This part of the work searches over strain along [0001] under uniaxial stress for Ta4NbC5 (R-3m) until its density matches 13.01 g/cm³ to within 0.01 g/cm³, using PBE calculations in VASP. Only -3, -2, -1 and 0 % are open to us as settings for the runs.

First up is the run at 0 %, which gives 12.96 g/cm³.

So far the result is too low. Since stretching a crystal usually lowers its density, we moved to −1 % next, and that gave 13.01 g/cm³.

With that inside the tolerance, we can stop. The search used two runs altogether.